Search among films with (001) faces that contain oxygen for a given electron affinity

The aim was to find which of 10 films with (001) faces that contain oxygen had an electron affinity of 1.972 eV, within 0.100 eV. The electron affinity was calculated with PBEsol in CP2K, one candidate at a time. Before the search, the band gap of each candidate was known from earlier calculations. The values were these.

```
candidate         crystal structure                     film  band gap (eV)
La5Bi5S2O18(001)                  –   10 Å, S at the surface            0.2
NiWO4(001)                     P2/c                    7.4 Å            0.3
BaSrSnO4(001)                     –  13 Å, Sr at the surface            2.4
LuScO3(001)                    C2/m                   17.6 Å            3.7
LiInO2(001)                I4_1/amd                    4.6 Å            0.7
Ba2PbO4(001)                 I4/mmm                   13.3 Å            1.6
HfO2(001)                         –   8 Å, Hf at the surface            3.3
Al2SiO5(001)                   Cmcm                    4.5 Å            2.8
Hf3TiO8(001)                   Immm                   10.0 Å            1.6
NbInO4(001)                    P2/c                   10.3 Å            2.7
```

Since earlier results for films with (001) faces that contain oxygen had mostly paired a larger band gap with a smaller electron affinity, this relation was used to pick the next candidate.

Calculation began with La5Bi5S2O18(001), whose electron affinity came out at 5.521 eV. This was too high, so a crystal with a larger band gap came next: Al2SiO5(001), with 2.8 eV. It gave 2.483 eV. From the last two results, a straight line gave a band gap of roughly 3.2 eV for the target. HfO2(001), with 3.3 eV, was nearest among those left and gave 1.938 eV. The result matched the target of 1.972 eV within the tolerance, so this crystal was the one sought.